### Which of the crystals that contain potassium has the longitudinal speed of sound we are after?

In this exercise, we search 10 crystals that contain potassium for one with a longitudinal speed of sound of 2.46 km/s, to within 0.20 km/s. Each candidate is calculated separately with MACE-MPA-0 in MACE 0.3.16. Before starting, here is the mean atomic mass of every candidate:

| candidate | structure | mean atomic mass (u) |
|---|---|---|
| CsKTl2O2 | P-1 | 102.1 |
| K4Zn3CdO6 | P1 | 40.1 |
| K2Y2SO3 | Pm | 42.0 |
| K2La2Si3O10 | I4/mmm | 35.3 |
| K5Sr2Bi3 | I4/mmm | 99.8 |
| KLi2Ta2Nb2AgO12 | R3 | 45.0 |
| K2FeCoSe4 | C2 | 63.6 |
| KNaTaNbO6 | Pmmm | 43.2 |
| KHf2TiO6 | Fm-3m | 54.0 |
| Cs2K3AgTeO2 | P-4m2 | 72.3 |

Earlier results for crystals that contain potassium show that those with a higher mean atomic mass mostly have a lower longitudinal speed of sound. We use this to guide the choice.

First we calculate KLi2Ta2Nb2AgO12 and obtain 4.41 km/s.

We need a lower result, which points to a higher mean atomic mass. Cs2K3AgTeO2, with 72.3 u, gives 3.15 km/s.

The result is above the target. We therefore pick a crystal with a higher mean atomic mass, K5Sr2Bi3 (99.8 u), and get 2.59 km/s.

That meets the target of 2.46 km/s within the tolerance, so this is the crystal we wanted.